We look for the biaxial strain in the (0001) plane at which MoP (WC type) has a Fermi velocity of 6.68 ×10⁵ m/s. A difference of 0.02 ×10⁵ m/s is allowed. The runs use PBEsol in VASP 6.6.1. Only a fixed set of settings can be used. These are -1.5, -1, -0.5 and 0 %.

The first setting is -0.5 %. It gives 6.46 ×10⁵ m/s. The value is too low. We do not yet know the direction, so a second run is made at -1.5 %. The result is 6.69 ×10⁵ m/s. The value matches 6.68 ×10⁵ m/s within the tolerance, and no further run is needed. To hit 6.68 ×10⁵ m/s exactly, the setting would be about -1.457 %, interpolated between the runs.